**Screening crystals of space group P-4m2 that contain nitrogen by lattice parameter a**

We look for a crystal among 10 crystals of space group P-4m2 that contain nitrogen with a lattice parameter a of 2.7726 Å, to within 0.0400 Å. Each candidate is calculated separately, using AM05 in VASP. The following table gives the known mean atomic mass of each candidate.

```
candidate  mean atomic mass (u)
NaYCdN2                      50
GaAlN2                       31
RbYCdN2                      63
In3BP2N2                     56
AlBN2                        16
Al3BP2N2                     23
CsYCdN2                      72
ScAlN2                       25
KYCdN2                       54
Ga3BP2N2                     39
```

To choose the next candidate, the workflow relies on earlier results for crystals of space group P-4m2 that contain nitrogen: in these, a higher mean atomic mass mostly comes with a larger lattice parameter a.

For the first candidate, Al3BP2N2, the calculation gives 3.3207 Å.

That is too high, so the next candidate has a lower mean atomic mass: AlBN2, with 16 u. It gives 2.7944 Å.

That settles it after two runs: this crystal is the one we were looking for.